## What biaxial strain in the (110) plane gives ZnAg2SnS4 (I-42m) the mean nearest-neighbour distance we are after

The question was at which biaxial strain in the (110) plane the mean nearest-neighbour distance of ZnAg2SnS4 (I-42m) reaches 2.3797 Å, to within 0.0010 Å. I've tried to answer it with PBEsol calculations in ABINIT. I should mention that I'm limited to -1.5, -0.75, 0, +0.75 and +1.5 %, and runs at any other setting aren't possible.

Starting at -1.5 %, I obtained 2.3758 Å. So far the value had come out too low. As stretching a crystal usually moves its atoms apart, the sensible next step was -0.75 %, and that run gave 2.3831 Å. So the search ends without a match. The target, 2.3797 Å, falls between the results for the neighbouring settings -1.5 % and -0.75 %, and neither is within the tolerance. The closest result is 2.3831 Å, for -0.75 %. On a straight line between the two, the target would be met at about -1.10 %.